### Picking a crystal by its minimum direct gap among crystals that contain indium

Out of 10 crystals that contain indium, we want the one with a minimum direct gap of 2.649 eV, give or take 0.090 eV. Each candidate gets its own HSE06 run in VASP. Structures first, then these numbers. The structures were relaxed with PBE.

For each candidate we already know the mean atomic mass. Here it is:

```
candidate,structure,mean atomic mass (u)
GaIn3P4,R3m,67
In2PN,P-4m2,69
AlIn2AsP2,Imm2,66
YScInN3,I4mm,48
NaMn2InTe4,I-42m,95
In8As7P,Pm,92
Sc2Al3In3N8,Cmm2,39
GaInO3,R-3,47
Na2InCuP2,P-4m2,48
ScInCu2O4,P-31m,44
```

In crystals that contain indium, earlier results link the two the other way round. A higher mean atomic mass mostly means a smaller minimum direct gap. We let that steer the choice. Start with YScInN3. It comes out at 1.774 eV. The value is too low, so we move to a lower mean atomic mass. We take Sc2Al3In3N8 (39 u) and get 2.628 eV. So this is the crystal we were looking for.